At which thickness of a film with (11-20) faces does the mean nearest-neighbour distance of CoCu (WC type) reach 2.3852 Å, within 0.0020 Å? Calculations with PET-OMat-S in UPET answer this. Calculations are available only at the following settings: 3.7, 4.9, 6.1 and 7.4 Å.

At 3.7 Å, the first calculation gives 2.3546 Å. Since the first run already sat at one end of the range of settings and its value was too low, the remaining candidates all lie on one side of it. Of these, 4.9 Å comes next, and it gives 2.3678 Å. We are closer now, though not yet there, so we go on in the same direction to 6.1 Å. This gives 2.3784 Å. The last step went the right way but not far enough, so the next run is at 7.4 Å, further on. It gives 2.3854 Å. That is close enough to 2.3852 Å, and the search stops after four runs.